We want to find the biaxial strain in the (001) plane that brings the band gap of SiO2 (I-42d) to 8.77 eV, within 0.01 eV. The band gap is calculated with G0W0@PBE, using VASP 6.6.1. All calculations used structures that had been relaxed beforehand with PBE. Runs are possible at 0, +0.5, +1 and +1.5 % and at no other setting.

Starting at 0 %, the calculation gives 8.85 eV. The starting setting sat at the edge of what is available, and the value it produced is too high. That leaves only settings on one side. Running +1 % next gives 8.80 eV. The straight line through the last two points crosses the target at about +1.60 %. Running at +1.5 %, the closest available setting, gives 8.77 eV. With this result inside the tolerance, the search for 8.77 eV is complete after three runs.